**Setting the band gap of ScAlN2 (R-3m) through the biaxial strain in the (11-20) plane**

You want to know what biaxial strain in the (11-20) plane brings the band gap of ScAlN2 (R-3m) to 0.841 eV, give or take 0.003 eV. I find out with TPSS in VASP. For the structures, I rely on relaxations done with PBE before the present calculations. Keep in mind that the setup allows -1, 0, +1 and +2 % and nothing else.

Starting at +1 %, I get a value of 0.834 eV.

That falls short of the target, but one run alone does not show which way to go. At +2 % I get 0.841 eV.

That result is close enough to 0.841 eV, and the search ends after two runs.